Calculations with PBE in SIESTA 5.4.2 are used to find the strain along [001] under uniaxial stress at which Li2TaNbO6 (C2) has a band gap of 3.706 eV. A deviation of up to 0.007 eV is accepted. Relaxation of the structures was done earlier, using PBEsol. The available settings are -1, -0.5, 0, +0.5 and +1 %, and no others can be run.

A first run at −1 % gives 3.692 eV. The result of the first run, taken at an end of the available settings, is too low. This leaves the settings on one side only. With 0 %, the calculation gives 3.755 eV. The results at −1 % and 0 % bracket the target. The next run is at −0.5 %, in between, and gives 3.727 eV. No available setting meets the target. The neighbouring settings −1 % and −0.5 % give results on either side of 3.706 eV, but both miss the tolerance. Closest is −1 %, at 3.692 eV. Linear interpolation puts the target at about −0.80 %.